Finding a match for a specified minimum optical phonon frequency among crystals with the half-Heusler structure

To find a crystal among 12 crystals with the half-Heusler structure whose minimum optical phonon frequency equals 115 cm⁻¹ within 5 cm⁻¹, we calculated the minimum optical phonon frequency candidate by candidate using PET-OMat-S in UPET 0.3.1. The candidates and their mean nearest-neighbour distance, taken from earlier calculations, are summarised in the following table.

```
candidate  mean nearest-neighbour distance (Å)
MnAuSb                                  2.7999
VIrSi                                   2.4899
VFeSb                                   2.5061
InAgAu                                  2.8233
HfGaAu                                  2.7126
TaNiSi                                  2.4495
MnNiSb                                  2.5612
TiPdGe                                  2.5803
ScPdSb                                  2.7625
TiPtGe                                  2.5932
TiNiGe                                  2.4516
PtWSi                                   2.5717
```

The choice of candidates was guided by earlier results for crystals with the half-Heusler structure, in which a larger mean nearest-neighbour distance mostly goes together with a lower minimum optical phonon frequency.

The first candidate, TiPtGe, gives a minimum optical phonon frequency of 190 cm⁻¹. The value exceeds the target, and we therefore selected MnAuSb, whose mean nearest-neighbour distance of 2.7999 Å is larger. Its calculation gives 116 cm⁻¹. With agreement within the tolerance, this crystal is the one sought, found after two runs.